## Finding a match in ionisation energy among films with (110) faces

I wanted one of 10 films with (110) faces with an ionisation energy of 4.553 eV, within 0.040 eV. The candidates were calculated one by one with PBE+D3 in GPAW 26.7.0. The atomic positions and cells were relaxed with PBE first, and the calculations here were run on those structures. From earlier calculations we already know the band gap of every candidate:

| candidate | crystal structure | film | band gap (eV) |
|---|---|---|---|
| SnS2(110) | I-42d | 10.8 Å | 1.54 |
| MgO(110) | rock salt | 9.0 Å | 2.05 |
| GaP(110) | zinc blende | 9.7 Å | 1.06 |
| InAs(110) | zinc blende | 13.1 Å | 0.55 |
| InCuSe2(110) | I-42d | 6.2 Å | 0.87 |
| GaAs(110) | – | 10 Å, As at the surface | 0.88 |
| CdTe(110) | zinc blende | 14.0 Å | 1.15 |
| GaSb(110) | zinc blende | 8.8 Å | 0.54 |
| CsKTe3(110) | Cmc2_1 | 13.9 Å | 0.67 |
| Ga5Sb2As3(110) | – | 10 Å, Sb at the surface | 0.38 |

Among films with (110) faces, the earlier data show band gap and ionisation energy mostly rising together: a larger band gap usually means a higher ionisation energy. The choice of candidates follows that.

1. Starting with InAs(110), the calculated ionisation energy is 4.755 eV.
2. Too high. Moving to a smaller band gap, the next candidate is Ga5Sb2As3(110) (0.38 eV), which gives 4.477 eV.
3. Going by a straight line through the last two results, the target sits at roughly 0.43 eV in band gap. Next is GaSb(110) (0.54 eV), the closest match left, at 4.557 eV.

It's within the tolerance, so this is the one. Total: three runs.